This page tracks a search for the pressure that brings the lattice parameter c of SiGe8C7 (P3m1) to 29.15 Å within 0.03 Å, with each run done in VASP at the rev-vdW-DF2 level. Because runs can only be done at 0, 0.5, 1, 1.5 and 2 GPa, the question has to be settled at one of these settings.

A first run at 0 GPa comes out at 29.51 Å. Our current value is too high. Physics points the way here: pressure usually shortens the lattice parameters. Following that, we moved to 0.5 GPa and obtained 29.37 Å. A linear estimate based on the last two runs suggests about 1.29 GPa, so the next run is at 1.5 GPa, which comes out at 29.10 Å. The target falls between the values at 0.5 GPa and 1.5 GPa. A run at 1 GPa, in between, yields 29.24 Å. The target of 29.15 Å lies between the results for 1 GPa and 1.5 GPa, two neighbouring settings, and neither is close enough to count. The search therefore ends with 1.5 GPa as the closest setting, at 29.10 Å. Linear interpolation between the two results suggests the target would be reached at about 1.32 GPa.